**Finding the shear strain between [1-100] and [0001] that gives ZnS (wurtzite) a chosen band gap**

For ZnS (wurtzite), we look for the shear strain between [1-100] and [0001] that gives a band gap of 1.867 eV (within 0.006 eV). Calculations with PBEsol in FLEUR will tell us. Keep in mind where the structures come from. They were relaxed earlier with HSE06. The answer must come from the settings we can actually run. Those are 0, +2.25, +4.5 and +6.75 %, and only those.

First try: 0 %. This gives 1.997 eV. We started at the extreme setting. The value was too high. So we can only move in one direction, and +2.25 % comes next. It gives 1.972 eV.

We are closer, yet not there. Going further, to +6.75 %, we get 1.870 eV. This is close enough to the target of 1.867 eV. We stop here.